Our task is to find the biaxial strain in the (001) plane at which WMoS4 (Pm) has an effective hole mass of 0.65 mₑ, within 0.01 mₑ. We shall do this by running PBE+D3(BJ) calculations in GPAW. We are limited to a fixed set of settings here, namely -1, -0.5, 0, +0.5 and +1 %, so no other values can be chosen.

A first run at 0 % returns 0.67 mₑ. We are above the target, and we cannot tell from one result which way to go. A run at −0.5 % gives 0.69 mₑ. If we draw a straight line through the last two results, it meets the target at roughly +0.50 %. We therefore run at +0.5 %, the closest available setting, and get 0.65 mₑ. This is near enough to 0.65 mₑ, so we stop after three runs.